Screening crystals of space group R3m that contain oxygen for a given elastic constant C44

Which of 10 crystals of space group R3m that contain oxygen has an elastic constant C44 of 10 GPa, within 2 GPa? The elastic constant C44 is calculated with SevenNet-0 in SevenNet, one candidate at a time. From earlier calculations, the formation energy of every candidate is already known.

| candidate | formation energy (eV/atom) |
|---|---|
| ScZn3InO6 | −1.94 |
| Al2Cd3O6 | −1.74 |
| Ga6BiPO14 | −1.67 |
| HfSnCO | −1.16 |
| ScZnInO4 | −2.22 |
| LiHg5O3F5 | −1.10 |
| MgAlInO4 | −2.43 |
| ScZnAlO4 | −2.78 |
| ZrHfGe2O6 | −2.50 |
| Zn4CdO5 | −1.35 |

For crystals of space group R3m that contain oxygen, earlier results show that the elastic constant C44 is mostly lower when the formation energy is higher, so the next candidate is chosen with that in mind. The first calculation, for ScZn3InO6, gives 39 GPa. The result is too high. Next is LiHg5O3F5, whose formation energy is higher at −1.10 eV/atom, and it gives 7 GPa. A linear estimate puts the target near a formation energy of −1.18 eV/atom, so HfSnCO, the nearest remaining at −1.16 eV/atom, comes next. The result is 9 GPa. Its result matches the target of 10 GPa within the tolerance, and the search stops after three runs.